# The pressure needed for a given lattice parameter a of Au4SnPbP4 (Amm2)

Calculations with PBE in Quantum ESPRESSO 7.5 are used to find at which pressure the lattice parameter a of Au4SnPbP4 (Amm2) equals 11.2892 Å, within 0.0050 Å. Calculations are available only at 0, 1, 2 and 4 GPa.

At 0 GPa, the first calculation gives 11.3198 Å. So far the value is too high. It is known that pressure usually shortens the lattice parameters, and this points to 1 GPa as the next setting. The calculation there gives 11.2917 Å. The target is reached within the tolerance, and the search finishes here.